# Adjustment of pressure to obtain a prescribed mean nearest-neighbour distance for NaScHf2O6 (I-42m)

It is to be determined at which pressure the mean nearest-neighbour distance of NaScHf2O6 (I-42m) reaches 2.0914 Å, within 0.0020 Å. This is answered by calculations with CHGNet 0.3.0 in the chgnet package. No setting other than 0, 4, 8 and 16 GPa can be used in a run.

The initial setting is 4 GPa, for which the calculation gives 2.1264 Å. Because pressure usually brings the atoms closer together and the current value is too high, 16 GPa is chosen for the next run. It yields 2.0908 Å. With this result inside the tolerance, the search is complete after two runs. For a result of exactly 2.0914 Å, interpolation between the runs gives a setting of approximately 15.80 GPa.